### Which biaxial strain in the (11-20) plane gives WMo6C7 (P-6m2) the in-plane stress we want

The question here is at which biaxial strain in the (11-20) plane the in-plane stress of WMo6C7 (P-6m2) reaches 6.401 GPa, within 1.000 GPa. We answer it with MACE-MPA-0 calculations in MACE. The available settings are -1.6, -0.8, +0.8 and +1.6 %, and no others can be run.

At +1.6 %, the first calculation gives 11.512 GPa. So far the result is too high. The physics helps here: more stretching needs more tensile stress. Following that, we go to −0.8 %, which gives −5.918 GPa. A straight line through the last two runs reaches the target at about +0.90 %. The nearest available setting is +0.8 %, which gives 5.798 GPa. This falls inside the tolerance, so the search is finished.